Target: a band gap of 1.19 eV, within 0.06 eV, from a pool of 11 crystals of space group I-4m2. Each run covers one candidate, using LDA (VWN) in FLEUR. All crystal structures used here come from an earlier relaxation with PBEsol. The table below lists the mean atomic mass of each candidate, which is already known.

| candidate | mean atomic mass (u) |
|---|---|
| Al2InSb2As | 81.20 |
| Ga4InP5 | 54.86 |
| MgZn2Se3 | 65.33 |
| NbAl2Ir | 84.77 |
| NbVO4 | 34.64 |
| Al2InAsP2 | 50.94 |
| Cd3Hg2Te5 | 137.64 |
| In3As2P | 87.55 |
| CdHg2S3 | 101.63 |
| Al3Sb2As | 66.56 |
| RbMg2AsSe | 57.59 |

Among crystals of space group I-4m2, a higher mean atomic mass has mostly gone with a smaller band gap in earlier results, and the search uses this as a guide.

1. Starting from In3As2P, the calculated band gap is 0.00 eV.
2. The value lies below the target. Next is Al2InAsP2, whose mean atomic mass of 50.94 u is lower, and it gives 1.42 eV.
3. A linear estimate based on the last two results gives a mean atomic mass of about 56.87 u. Of the remaining crystals, RbMg2AsSe is closest at 57.59 u, and its result is 0.49 eV.
4. A straight line through the last two results puts the target at a mean atomic mass of about 52.58 u. Of the candidates left, Ga4InP5 comes nearest with 54.86 u, and it gives 1.21 eV.

After four runs, Ga4InP5 gives 1.21 eV, which meets the target of 1.19 eV.